Calculations with LDA in VASP 6.6.1 are made for one candidate at a time to find which of 11 crystals that contain aluminium has an effective hole mass of 0.838 mₑ to within 0.100 mₑ. Structures used here come from an earlier relaxation with PBEsol. The candidates and their band gaps, as obtained in earlier calculations, are listed here.

```
candidate    structure  band gap (eV)
ZnAl3GaCdO8        R3m          2.877
Al3InAs3P           Pm          1.004
AlGaInP3          C222          1.360
Sc2Al3InN6        P31m          2.668
La2AlGaO6         I4/m          3.464
AlGa3In2N6        P31m          1.279
Al3GaO6             Cm          3.851
YAlAg2H8           I-4          0.386
AlIn2B3N6         P31m          2.021
Na3AlSeC          Ima2          0.484
AlGaHgTe4          I-4          1.036
```

Among crystals that contain aluminium, a larger band gap has mostly gone with a larger effective hole mass in earlier results, and the search uses this to choose the next candidate. Run 1: La2AlGaO6, 1.206 mₑ. Above target. The next candidate, ZnAl3GaCdO8, has a smaller band gap of 2.877 eV and returns 0.992 mₑ. The last two results, joined by a straight line, point to a band gap of roughly 2.455 eV. Next: Sc2Al3InN6 (2.668 eV), result 3.485 mₑ. Contrary to the guiding rule, Sc2Al3InN6 is further from the target. Other factors besides band gap are involved, and the search goes on. Since the result is above target, YAlAg2H8 is chosen for its smaller band gap of 0.386 eV. It gives 0.786 mₑ. This is the crystal that was looked for, and the search ends.